# Tuning the band gap of PbTiO3 (P4mm) by pressure

Calculations with PBE in the unnamed plane-wave code are used to find the pressure at which PbTiO3 (P4mm) attains a band gap of 2.01 eV, to within 0.02 eV. Calculations are available only at the settings -2, -1, 0, 1.8, 4.2, 9, 18, 30, 45 and 60 GPa.

The opening run is made at 0 GPa and gives 1.97 eV. The result lies below the target. Since one run alone does not indicate the direction, a second run follows at 18 GPa, giving 1.56 eV.

By a linear estimate through the last two points, the target lies at about −1.8 GPa. The next run therefore uses −2 GPa and gives 2.08 eV. With the target bracketed by −2 GPa and 0 GPa, the search continues at −1 GPa, where the result is 2.02 eV. The target of 2.01 eV is thereby met within the tolerance, and the search ends after four runs.

In the order in which they were performed, the runs are as follows.

```json
[
  {"pressure (GPa)": 0, "band gap (eV)": 1.97},
  {"pressure (GPa)": 18, "band gap (eV)": 1.56},
  {"pressure (GPa)": -2, "band gap (eV)": 2.08},
  {"pressure (GPa)": -1, "band gap (eV)": 2.02}
]
```